## Matching a target Fermi velocity among crystals of the Cu3Au type

The question is which of 9 crystals of the Cu3Au type has a Fermi velocity of 2.551 ×10⁵ m/s, to within 0.300 ×10⁵ m/s. We answer it with WC calculations in GPAW, one candidate at a time.

The table collects the mean atomic mass of the candidates, which we know before starting.

```
candidate,mean atomic mass (u)
GaAu3,165.2
VZn3,61.8
MnAu3,161.5
Ni3Au,93.3
MnCu3,61.4
Ni3Pt,92.8
MnAg3,94.6
ZnAu3,164.1
Fe3Ge,60.0
```

We rely on earlier results for crystals of the Cu3Au type, in which a higher mean atomic mass mostly accompanies a higher Fermi velocity, to select among the candidates.

A first calculation for GaAu3 gives 9.035 ×10⁵ m/s. To bring the value down, we select VZn3, whose mean atomic mass of 61.8 u is lower, and obtain 3.727 ×10⁵ m/s. Since the result is too high, the next candidate has a lower mean atomic mass. For Fe3Ge (60.0 u), we obtain 2.402 ×10⁵ m/s. With this result, the search finds the crystal that matches the target of 2.551 ×10⁵ m/s.